I have 11 crystals that contain oxygen to choose from and want one with a maximum zone-centre phonon frequency without LO shift of 3298.1 cm⁻¹, within 30.0 cm⁻¹. The maximum zone-centre phonon frequency without LO shift is calculated with PBE in VASP, candidate by candidate. The table shows the mean nearest-neighbour distance of the candidates, taken from earlier calculations.

| candidate | mean nearest-neighbour distance (Å) |
|---|---|
| Ba2SrTi3O9 (P3m1) | 2.06 |
| Zr3Hf2O10 (I4/mmm) | 2.20 |
| LiScBi2O7 (C2) | 2.04 |
| Hf2CO (R-3m) | 2.28 |
| CsLiH4SO5 (Cm) | 1.44 |
| LuSc2AlO6 (R3) | 2.01 |
| Na2MgC2O6 (R-3) | 1.56 |
| ZrHf3O8 (P-4m2) | 2.07 |
| NaLi6BiO6 (R-3m) | 2.03 |
| AgNO3 (R3m) | 1.56 |
| CsBiO2 (C2/c) | 2.33 |

I choose the next candidate using a trend from earlier results: in crystals that contain oxygen, a larger mean nearest-neighbour distance mostly comes with a lower maximum zone-centre phonon frequency without LO shift.

1. I begin the search with Hf2CO and obtain a maximum zone-centre phonon frequency without LO shift of 658.6 cm⁻¹.
2. Too low, so the next candidate should have a smaller mean nearest-neighbour distance. I pick CsLiH4SO5, with 1.44 Å, which gives 3295.1 cm⁻¹.

With this crystal I have found the one with 3298.1 cm⁻¹, after two runs in all.